Locating the thickness of a film with (110) faces at which ScAl (CsCl type) reaches a target density of states near the Fermi level

Calculations with WC in GPAW 26.7.0 determine the thickness of a film with (110) faces at which ScAl (CsCl type) has a density of states near the Fermi level of 0.566 states/eV per atom, to within 0.010 states/eV per atom. Geometry relaxation was done separately, with PBEsol. The available settings are limited to 7.1, 11.8, 16.6 and 21.3 Å.

Run 1 at 21.3 Å yields 0.516 states/eV per atom. The first run used the setting at one end of the range, and its value came out too low. That leaves only the settings on one side, so 11.8 Å is tried next. It gives 0.591 states/eV per atom.

Target between 11.8 Å and 21.3 Å. Intermediate run at 16.6 Å: 0.563 states/eV per atom. This is within tolerance. The search ends.